Using revPBE in GPAW 26.7.0, we work through 8 crystals of space group P3m1, one at a time, in search of a Fermi velocity of 2.76 ×10⁵ m/s within 0.08 ×10⁵ m/s. The crystal structures come from an earlier relaxation with PBEsol.

For all candidates, the mean atomic mass is known in advance, as the following table shows.

```
candidate  mean atomic mass (u)
LiCuO2                    25.62
InAuTe2                  141.75
InBSb2                    92.29
AuSbTe2                  143.48
ZrVCN                     42.05
In2SbN                    91.35
HgSiBi2                  161.66
MnNiAsBr                  67.11
```

Among crystals of space group P3m1, a higher mean atomic mass mostly goes with a higher Fermi velocity, according to earlier results. The search uses this to pick the next candidate. Our first calculation, for In2SbN, gives a Fermi velocity of 4.85 ×10⁵ m/s. This is too high, so we turn to a crystal with a lower mean atomic mass: LiCuO2, with 25.62 u, which gives 1.27 ×10⁵ m/s. The last two results, joined by a straight line, point to a mean atomic mass of about 52.98 u. Among the candidates left, ZrVCN with 42.05 u is nearest, and its result is 2.68 ×10⁵ m/s. This crystal meets the target of 2.76 ×10⁵ m/s, and the search stops.